The task is to find the biaxial strain in the (0001) plane at which TaN (NiAs type) has a density of 16.197 g/cm³, to within 0.080 g/cm³. I use PBEsol in VASP 6.6.1 for the runs. The workflow only runs at a fixed set of settings, so I can choose among -4.5, -3, -1.5 and 0 % and no other values.

I start at 0 %, which gives 15.237 g/cm³. The value so far is too low. Since stretching a crystal usually lowers its density, I moved to -3 %, which gave 16.007 g/cm³. The direction was right, but the step fell short, so the next run is at -4.5 %. It yields 16.418 g/cm³. No setting meets the target. Settings -4.5 % and -3 % are neighbours, and 16.197 g/cm³ falls between their results, yet both miss by more than the tolerance. I report -3 % as the closest, at 16.007 g/cm³, and note that linear interpolation puts the target near -3.7 %.

I collect all of the runs in the following table, in the order in which they were made.

<table>
<tr><th>strain (%)</th><th>density (g/cm³)</th></tr>
<tr><td>0</td><td>15.237</td></tr>
<tr><td>-3</td><td>16.007</td></tr>
<tr><td>-4.5</td><td>16.418</td></tr>
</table>